We look for the biaxial strain in the (001) plane that brings the in-plane stress of Ti2Si3Ge (P2/c) to -5.73 GPa, within 0.50 GPa, calculating each setting with PET-OMat-S in UPET. We can only run the calculations at -2, -1, +1 and +2 %.

Run one is at -1 %. It gives -2.74 GPa. Our value is too high, and more stretching needs more tensile stress. The search therefore moves to -2 %, where we get -5.83 GPa.

The result matches the target within the tolerance, so we stop here. If exactly -5.73 GPa were needed, interpolation between the runs points to about -1.97 %.